To find the biaxial strain in the (001) plane at which Cs3ZnBr5 (I4/mcm) attains a density of 4.288 g/cm³, within 0.010 g/cm³, we performed a series of PET-OMAD-S calculations with UPET. Since runs are possible only at -4.5, -3, -1.5 and 0 %, the answer is restricted to these values.

The search started from 0 %, which gives a value of 4.226 g/cm³. It is known that stretching a crystal usually lowers its density. As the current result was too low, this pointed to −1.5 % as the next setting, and the run there gave 4.286 g/cm³. The result is thus within the tolerance, and the search concluded after two runs in total.